We look for the biaxial strain in the (001) plane that brings the volume per atom of Mg2Si (antifluorite) to 20.564 Å³, to within 0.040 Å³, with PBEsol calculations run in VASP 6.6.1. The available settings are -2.4, -1.6, -0.8 and 0 %, and no others.

A first calculation at 0 % yields 21.082 Å³. The current result is too high. Because stretching a crystal usually gives it more volume, the step goes to -1.6 %. It gives 20.555 Å³. That meets the target 20.564 Å³ within the tolerance. Search complete after two runs. Between the runs, interpolation gives about -1.573 % for a value of exactly 20.564 Å³.